# Determination of the share of Ag replaced by Pd at which Ag (fcc) attains a target bulk modulus

The share of Ag replaced by Pd at which the bulk modulus of Ag (fcc) reaches 144.71 GPa, within 5.00 GPa, was sought by calculations at the EAM level with LAMMPS 22 Jul 2025. For this search, computations are limited to the settings 0, 25, 50, 75 and 100 %.

The starting point was 100 %, for which 194.73 GPa was found.

A value above the target was obtained in the first run, which used a setting at one end of the range. The search is therefore continued on the one remaining side, with 50 %. The result is 145.03 GPa. The target of 144.71 GPa is thus met within the tolerance, and the search is ended after two runs.